Calculations with LDA in CP2K 2026.2 were made, one candidate at a time, to find which of 11 crystals that contain magnesium reached a formation energy of −0.51 eV/atom, within 0.10 eV/atom.

The table below lists the mean nearest-neighbour distance of the candidates, as obtained in earlier calculations.

```
candidate	structure	mean nearest-neighbour distance (Å)
MgTiO3	Pnma	1.953
MgCdO2	P4/nmm	2.114
Mg3CdTe4	Pm	2.777
MgZnSeS	R3m	2.366
MgHgSe2	R3m	2.584
MgZrO3	P4mm	2.007
MgCdSn2P4	I-4	2.498
Mg2AlAgSe4	I-42m	2.453
MgGeSn2N4	I-4	1.982
Mg6Te5Se	P3m1	2.720
Mg6GaSn	P4/mmm	3.054
```

Previous results for crystals that contain magnesium indicated that the mean nearest-neighbour distance and the formation energy mostly rose together, with a larger mean nearest-neighbour distance usually meaning a higher formation energy. This informed the selection. For the first candidate, MgZrO3, the calculation gave a formation energy of −3.03 eV/atom. To bring the value up, the search moved to a larger mean nearest-neighbour distance: Mg3CdTe4, with 2.777 Å, gave −0.70 eV/atom. This was too low, so a crystal with a larger mean nearest-neighbour distance was tried next: Mg6GaSn, with a mean nearest-neighbour distance of 3.054 Å. It gave −0.08 eV/atom. No candidate was found to meet the requirement. From the computed values and the search rule, the mean nearest-neighbour distance of the wanted crystal was expected to lie between 2.777 Å and 3.054 Å. None of the candidates not yet calculated fell there. The best result remained −0.70 eV/atom, obtained for Mg3CdTe4, after three runs in total.